### Finding the biaxial strain in the (0001) plane that gives Pt3Se5S (P3m1) a desired mean nearest-neighbour distance

The question addressed here is at which biaxial strain in the (0001) plane the mean nearest-neighbour distance of Pt3Se5S (P3m1) reaches 2.5278 Å, within 0.0020 Å, and it is answered by PBE+D3(BJ) calculations in GPAW 26.7.0. Calculations are available only at -1.5, 0, +1.5 and +3 %, so the answer can be given only in terms of these settings.

Starting at +1.5 %, the first run returns 2.5150 Å. The present value is too low. Given that stretching a crystal usually moves its atoms apart, the appropriate step is towards +3 %, and the run at that setting returned 2.5288 Å. The result is thus within the tolerance, which concludes the search after two runs.